# Which of the vanadium vacancies in crystals that contain oxygen had the wanted defect formation energy

The goal was to find, among 11 vanadium vacancies in crystals that contain oxygen, a crystal with a defect formation energy of 5.4 eV, give or take 0.6 eV. Candidates were calculated one by one with PBEsol in the unnamed code. For each candidate, the maximum shift of a host atom was known from previous calculations. These values are collected in the following table.

```
candidate  crystal structure                                             defect  max. shift of a host atom (Å)
V2O3                    R-3c                        V vacancy, cell of 39 atoms                          0.134
MgVO2                   C2/m                        V vacancy, cell of 31 atoms                          0.163
NbVO5                     Cc                        V vacancy, cell of 27 atoms                          0.899
VO2                 P4_2/mnm                        V vacancy, cell of 23 atoms                          0.298
VCrO3                    R3c                        V vacancy, cell of 39 atoms                          0.156
V6O7F5                  Amm2  V vacancy (next to 1 F and 5 O), cell of 35 atoms                          0.288
Na3VO4                 I-42m                        V vacancy, cell of 31 atoms                          1.405
VClO                       –                 V vacancy, sheet, cell of 23 atoms                          0.220
TiVO4                     Pc                        V vacancy, cell of 35 atoms                          0.351
Sr2VO4                I4/mmm                        V vacancy, cell of 34 atoms                          0.330
NbVO4                   Imm2                        V vacancy, cell of 23 atoms                          0.347
```

Earlier results for vanadium vacancies in crystals that contain oxygen showed that those with a larger maximum shift of a host atom mostly had a higher defect formation energy, and this guided the choice. First came the V vacancy in VO2, and its defect formation energy turned out to be 4.7 eV. The result fell short, so a crystal with a larger maximum shift of a host atom came next. The V vacancy in NbVO4, at 0.347 Å, gave 2.7 eV. The value for the V vacancy in NbVO4 ended up further from the target, so the maximum shift of a host atom evidently did not settle everything. The search proceeded. Since the value was below the target, the V vacancy in TiVO4 was tried next, with a larger maximum shift of a host atom of 0.351 Å. The result was 5.0 eV. The match was close enough to 5.4 eV, and the search among the crystals ended with this one.